The question is which strain along [0001] under uniaxial stress gives Si5SnC6 (R3) a mean nearest-neighbour distance of 1.9157 Å, within a tolerance of 0.0008 Å. Each step is a calculation with GFN1-xTB, carried out in tblite. Because runs can only be performed at -3, -2, -1 and 0 %, the question comes down to choosing among these settings.

At 0 %, the opening run comes out at 1.9315 Å. It is known that stretching a crystal usually moves its atoms apart. Since the value found so far is too high, the search shifts accordingly to -1 %, where the result is 1.9274 Å. On a linear estimate, the target lies at about -3.9 %. The nearest setting that can be used is -3 %, and it gives 1.9161 Å. The result sits close enough to the target to count as a hit, and the search finishes after three runs.